## Finding the number of layers at which SnO (Pmn2_1) reaches a target minimum direct gap

For SnO (Pmn2_1), where does the minimum direct gap hit 2.13 eV, to within 0.03 eV, as we vary the number of layers? We find out with PBE+D3(BJ) in Quantum ESPRESSO 7.5. Keep in mind, though, that runs are possible at 1, 2, 3 and 4 layers and nowhere in between.

Beginning at 4 layers, the result is 2.04 eV. An extreme setting was tried first, and its value is too low. The search therefore moves to the remaining side, starting with 3 layers, which yields 2.12 eV. That result is within the tolerance, and the search ends.